To find which of 17 crystals that contain rubidium has a Debye temperature of 119 K within 7 K, calculations with PBEsol in GPAW 26.7.0 were carried out candidate by candidate. The volume per atom of each candidate, as known from earlier calculations, is listed in the following table.

```json
[
  {"candidate": "RbSnI3", "structure": "cubic perovskite", "volume per atom (Å³)": 46.449},
  {"candidate": "RbGeI3", "structure": "cubic perovskite", "volume per atom (Å³)": 40.066},
  {"candidate": "CsRbNaYCl6", "structure": "F-43m", "volume per atom (Å³)": 29.685},
  {"candidate": "CsRbSnF6", "structure": "P3m1", "volume per atom (Å³)": 18.048},
  {"candidate": "CsRbAgSbCl6", "structure": "F-43m", "volume per atom (Å³)": 29.206},
  {"candidate": "Rb2WCl6", "structure": "Fm-3m", "volume per atom (Å³)": 26.273},
  {"candidate": "Rb4HgP2", "structure": "R-3m", "volume per atom (Å³)": 38.948},
  {"candidate": "Rb2Ca2SbAs", "structure": "P4mm", "volume per atom (Å³)": 36.897},
  {"candidate": "Rb2Mg2SbP", "structure": "P4mm", "volume per atom (Å³)": 29.572},
  {"candidate": "Rb2PtH4", "structure": "I4/mmm", "volume per atom (Å³)": 20.181},
  {"candidate": "RbInSe2", "structure": "R-3m", "volume per atom (Å³)": 28.150},
  {"candidate": "RbK3Na4Te4", "structure": "P-43m", "volume per atom (Å³)": 38.938},
  {"candidate": "RbYS2", "structure": "R-3m", "volume per atom (Å³)": 26.378},
  {"candidate": "Rb2MnF6", "structure": "Fm-3m", "volume per atom (Å³)": 16.842},
  {"candidate": "Rb2Se", "structure": "antifluorite", "volume per atom (Å³)": 41.817},
  {"candidate": "Rb2BiAsO6", "structure": "Fm-3m", "volume per atom (Å³)": 13.458},
  {"candidate": "RbMgSb", "structure": "P4/nmm", "volume per atom (Å³)": 33.060}
]
```

Earlier results for crystals that contain rubidium show that those with a larger volume per atom mostly have a lower Debye temperature. This relation was used to guide the choice of candidates.

For Rb2MnF6, the first candidate, the calculation gave 208 K. A crystal with a larger volume per atom was needed after this high value, and Rb2WCl6, at 26.273 Å³, was calculated, giving 160 K. A straight line through the last two results indicates a volume per atom near 34.329 Å³. Among those left, RbMgSb (33.060 Å³) is nearest and gave 196 K. For RbMgSb, the value departed from the target, showing that the volume per atom is not all that matters. The search went on. A crystal with a larger volume per atom was needed after this high value, and RbGeI3, at 40.066 Å³, was calculated, giving 158 K. The target having been exceeded, RbSnI3 was chosen for its larger volume per atom of 46.449 Å³. Its calculation gave 124 K. With this, the sought crystal was found after five runs in total.